The question addressed here is at which biaxial strain in the (001) plane the in-plane stress of In5AsP2N2 (I-4m2) reaches 0.832 GPa, within 0.200 GPa. It is answered by PBEsol calculations in CP2K. Calculations can be carried out only at -2, -1, +1 and +2 %.

A first calculation at +2 % gives 1.782 GPa.

The current value is too high. It is known that more stretching needs more tensile stress. The search therefore moves to −1 %, which yields −0.968 GPa.

Linear estimation from the last two results places the target near +1.0 %. The closest setting available is +1 %, where the value is 0.952 GPa.

With this result inside the tolerance, the search ends.